Crystals that contain sulfur: selection of a candidate by Debye temperature

This search examines 11 crystals that contain sulfur for a Debye temperature of 213.1 K, with a tolerance of 8.0 K. Each candidate is calculated individually with MACE-MPA-0+D3(BJ), using MACE 0.3.16. For each candidate, the volume per atom is available from earlier calculations. The values are as follows.

| candidate | structure | volume per atom (Å³) |
|---|---|---|
| Y4Cu4SeS3O4 | I4mm | 15.12 |
| ZnHgS2 | R3m | 22.61 |
| In2CdSe2S2 | C2 | 27.05 |
| Sb4Te3S3 | C2/m | 28.64 |
| La4SeSO12 | C2 | 14.00 |
| Bi4Se3SCl4 | Pm | 27.50 |
| Zn4CdHgS6 | Pm | 21.38 |
| Lu4SO5 | C2 | 14.74 |
| Hg3TeS2 | C2 | 26.20 |
| Ba2C2S2IN2Cl | Pm | 25.96 |
| BaS | rock salt | 32.75 |

Since earlier results for crystals that contain sulfur show a lower Debye temperature mostly where the volume per atom is larger, the candidates are chosen with this in view.

The first candidate is La4SeSO12, with a calculated Debye temperature of 370.9 K.

This is too high, so a crystal with a larger volume per atom is taken next. The choice is Hg3TeS2, with a volume per atom of 26.20 Å³, and it gives 135.2 K.

A linear estimate from the two latest results gives a volume per atom of approximately 22.17 Å³. Of the candidates not yet calculated, ZnHgS2 lies nearest at 22.61 Å³, and it yields 217.3 K.

This crystal therefore meets the target of 213.1 K, and the search concludes after three runs.